A density of 4.00 g/cm³, within 0.10 g/cm³, is the target for a search among 11 crystals that contain titanium. Each candidate is calculated in turn with PBEsol in the unnamed plane-wave code.

The mean atomic mass is already known for each candidate and is listed below.

| candidate | structure | mean atomic mass (u) |
|---|---|---|
| Ti3InN | Pm-3m | 54.5 |
| Ti3Si | Fm-3m | 42.9 |
| TiAl | WC type | 37.4 |
| TiTe | NiAs type | 87.7 |
| Ti3O4 | I4/mmm | 29.7 |
| TiPd | CsCl type | 77.1 |
| TiTeS | P3m1 | 69.2 |
| LiTi2O4 | Imm2 | 23.8 |
| Ti2O3 | corundum | 28.7 |
| TiBe12 | P6/mmm | 12.0 |
| TiAl2 | Cmmm | 33.9 |

Earlier results for crystals that contain titanium show that those with a higher mean atomic mass mostly have a higher density. For crystals that contain titanium, this is used to guide the choice.

Calculation of the first candidate, TiTeS, yields 5.16 g/cm³. As the last value lies above the target, Ti3InN, with a lower mean atomic mass of 54.5 u, follows. It yields 6.33 g/cm³. The value obtained for Ti3InN moved in the wrong direction, so the mean atomic mass alone does not decide the outcome. Further candidates are calculated. With the result too high, LiTi2O4 is calculated next, as its mean atomic mass of 23.8 u is lower. The value obtained is 4.04 g/cm³. The target of 4.00 g/cm³ is met, so this is the crystal that was looked for.